Screening films with (001) faces by electron affinity

Which of 8 films with (001) faces has an electron affinity of 4.8 eV, within 0.2 eV? Candidates are calculated one by one with vdW-DF-cx in SIESTA 5.4.2. Geometry came from a prior PBEsol relaxation. Earlier calculations supply band gap for all candidates, listed below.

| candidate | crystal structure | film | band gap (eV) |
|---|---|---|---|
| La2O3(001) | P-3m1 | 18.1 Å | 3.92 |
| HfO2(001) | Pbca | 10.1 Å | 3.29 |
| Ba2ZrO4(001) | I4/mmm | 20.2 Å | 2.93 |
| RbCl(001) | rock salt | 9.8 Å | 5.33 |
| ZrTiO4(001) | P2_1 | 15.2 Å | 2.64 |
| ZrGeO4(001) | I4_1/a | 10.5 Å | 3.82 |
| RhAsTe(001) | P2_13 | 6.2 Å | 0.34 |
| Al4GeO8(001) | C2/m | 22.7 Å | 1.98 |

For films with (001) faces, a larger band gap has mostly gone with a smaller electron affinity in earlier results. That trend steers the selection.

1. Starting with RbCl(001), the electron affinity comes out as 0.5 eV.
2. This lies below the target. A crystal with a smaller band gap is tried next: Al4GeO8(001), at 1.98 eV. The result is 4.7 eV.

Match found after two runs: this is the crystal that was sought.